### Searching crystals of space group Pm for a target mean nearest-neighbour distance

We now ask which of 8 crystals of space group Pm has a mean nearest-neighbour distance of 2.51 Å, within 0.02 Å, calculating the mean nearest-neighbour distance for one candidate at a time with revPBE in SIESTA 5.4.2. We already know the mean atomic mass of all the candidates, and it is given in the following table.

| candidate | mean atomic mass (u) |
|---|---|
| BeCd2HgSe4 | 94 |
| ZrTi2PtSi4 | 62 |
| Ni3PdGe4 | 72 |
| Co3PdSi3Ge | 55 |
| Co3PtSi3Ge | 66 |
| Zn2SnPb | 114 |
| Co3NiSi3Ge | 49 |
| Zn2PbAs | 103 |

Within crystals of space group Pm, earlier results show that a larger mean nearest-neighbour distance is mostly found together with a higher mean atomic mass, and we let this guide the choice.

1. Beginning with Ni3PdGe4, we find a mean nearest-neighbour distance of 2.42 Å.
2. As the last result is too low, we pick BeCd2HgSe4, whose mean atomic mass of 94 u is higher, and find 2.50 Å.

With this result inside the tolerance, we have found the crystal we were looking for.